## Finding the biaxial strain in the (001) plane that gives Sr2HfTiO6 (Fm-3m) a chosen band gap

At what biaxial strain in the (001) plane does the band gap of Sr2HfTiO6 (Fm-3m) reach 2.36 eV, within 0.01 eV? We answer this with calculations using PBE in Quantum ESPRESSO 7.5. Only the following settings are available for runs: 0, +0.8, +1.6 and +2.4 %.

A first calculation at 0 % yields 2.53 eV. The result at the extreme setting exceeds the target, which leaves settings on a single side. Of these, +1.6 % is the next to run, and it returns 2.41 eV.

From a straight line through the last two points we estimate +2.27 %. The closest setting available is +2.4 %, giving 2.36 eV. The value falls within the tolerance, so no further runs are needed. In all, the search took three runs.

Here is the full list of runs from this exercise, kept in the order of calculation.

\begin{tabular}{lr}
\hline
strain (\%) & band gap (eV) \\
\hline
0 & 2.53 \\
1.6 & 2.41 \\
2.4 & 2.36 \\
\hline
\end{tabular}